Picking one of the crystals of space group R-3m that contain nitrogen to match an effective hole mass

The aim is to find, among 10 crystals of space group R-3m that contain nitrogen, one with an effective hole mass of 0.621 mₑ (tolerance 0.010 mₑ). Each candidate is calculated in turn with PBEsol in VASP 6.6.1. The band gap of each candidate is known from earlier calculations:

<table>
<tr><th>candidate</th><th>band gap (eV)</th></tr>
<tr><td>Al4InN5</td><td>2.9</td></tr>
<tr><td>Ba2NCl</td><td>0.9</td></tr>
<tr><td>Y2Al3N5</td><td>0.5</td></tr>
<tr><td>Sc2InBN4</td><td>1.1</td></tr>
<tr><td>ZnSiN2</td><td>2.2</td></tr>
<tr><td>ZnGeN2</td><td>0.7</td></tr>
<tr><td>Y2AlGa2N5</td><td>0.9</td></tr>
<tr><td>Y2Al5N7</td><td>0.4</td></tr>
<tr><td>ScAlIn2N4</td><td>1.7</td></tr>
<tr><td>ZnSnN2</td><td>0.7</td></tr>
</table>

In crystals of space group R-3m that contain nitrogen, the band gap and effective hole mass have mostly moved together in earlier results: a larger band gap, a larger effective hole mass. That is used to pick the next candidate.

I started with Ba2NCl. Result: 1.563 mₑ. Too high, so next a crystal with a smaller band gap: Y2Al5N7 (0.4 eV), which gives 0.434 mₑ. Fitting a line through the last two results gives a band gap of roughly 0.5 eV. Of the remaining crystals, Y2Al3N5 comes closest with 0.5 eV, and gives 0.431 mₑ. For Y2Al3N5 the value moved away from the target. The tendency with band gap does not hold here. Since the value is too low, a larger band gap is needed. ZnGeN2, with 0.7 eV, gives 0.623 mₑ. That is close enough to 0.621 mₑ to be within the tolerance, so this crystal is the one sought.